Calculations with HISS in the unnamed plane-wave code are carried out at several settings of share of Au replaced by Cu in order to determine where the volume per atom of Au5Sn (R32) reaches 14.526 Å³, within 0.200 Å³. The set of admissible settings is restricted to 0, 60, 80 and 100 %.

At 60 %, the starting point, the calculation returns 15.507 Å³.

Being above the target, this result calls for a second run to show the direction of change. At 100 %, the value is 13.530 Å³.

A linear estimate based on the last two results places the target near 80 %. The run is made at the closest available setting, 80 %, and yields 14.492 Å³.

This result is within the tolerance, and the search ends after three runs.